Among 11 crystals that contain vanadium, one with a formation energy of -2.709 eV/atom, within 0.100 eV/atom, was to be found. Candidates were calculated one at a time with LDA in CP2K 2026.2.

The following table lists the mean atomic mass of each candidate, as already known:

```json
[
  {"candidate": "Sc6VTe2 (P-62m)", "mean atomic mass (u)": 63.99},
  {"candidate": "Y2VAsO8 (I-4m2)", "mean atomic mass (u)": 35.97},
  {"candidate": "V3Sb2 (R-3m)", "mean atomic mass (u)": 79.27},
  {"candidate": "VO2 (P4_2/mnm)", "mean atomic mass (u)": 27.65},
  {"candidate": "V2SnC (P6_3/mmc)", "mean atomic mass (u)": 58.15},
  {"candidate": "VN (NiAs type)", "mean atomic mass (u)": 32.47},
  {"candidate": "VInN2Cl2 (Cm)", "mean atomic mass (u)": 44.11},
  {"candidate": "NaVAgF6 (F-43m)", "mean atomic mass (u)": 32.87},
  {"candidate": "V2GaC (P6_3/mmc)", "mean atomic mass (u)": 45.90},
  {"candidate": "TiVGe2 (P4/mmm)", "mean atomic mass (u)": 61.02},
  {"candidate": "VN (rock salt)", "mean atomic mass (u)": 32.47}
]
```

Among crystals that contain vanadium, earlier results indicate that the formation energy is mostly higher where the mean atomic mass is higher. This served as a guide in the search.

For Sc6VTe2, the first candidate, the formation energy came out as -0.619 eV/atom. The result exceeded the target, and VN (NiAs type), whose mean atomic mass was 32.47 u, was chosen for its lower mean atomic mass. It gave -1.568 eV/atom. Too high a result was obtained, and the next candidate, VO2, was picked for its lower mean atomic mass of 27.65 u. Its result is -2.699 eV/atom. This crystal is therefore the one that was looked for, and the search was ended there.